Which of 13 crystals that contain scandium has a maximum zone-centre phonon frequency without LO shift of 732 cm⁻¹, within 20 cm⁻¹? Candidates were calculated one after another with PET-OMat-S+D3(BJ) in UPET 0.3.1. Earlier calculations provide the bulk modulus for every candidate, as given below.

| candidate | structure | bulk modulus (GPa) |
|---|---|---|
| Sc2AlN3 | I4/mmm | 216.0 |
| ScGaInN3 | P3m1 | 193.4 |
| Sc4C3 | R-3m | 121.4 |
| Sc2BiSbTe2Se4 | Cm | 43.8 |
| YSc5N6 | P4/mmm | 192.3 |
| Sc2SeS2 | P-3m1 | 32.7 |
| YScN2 | R3m | 127.2 |
| Y2ScGaN4 | C2/m | 174.9 |
| Sc2GaIn2N5 | R3m | 188.1 |
| YSc4Al2N7 | R3m | 204.8 |
| Sc2Sb2Te3S3 | Cm | 33.8 |
| YScGa2N4 | I-4 | 141.5 |
| ScSbTe2S | R3m | 39.4 |

Earlier results for crystals that contain scandium show that those with a higher bulk modulus mostly have a higher maximum zone-centre phonon frequency without LO shift, and this trend guided the choice of candidates.

1. With YScGa2N4 as the first candidate, the maximum zone-centre phonon frequency without LO shift is 600 cm⁻¹.
2. The result falls short of the target. Moving to a higher bulk modulus, we calculated ScGaInN3 (193.4 GPa) and obtained 614 cm⁻¹.
3. Next, Sc2AlN3 was chosen for its higher bulk modulus of 216.0 GPa, since the previous value was too low. It yields 731 cm⁻¹.

The search among crystals stopped here, with the sought crystal identified after three runs.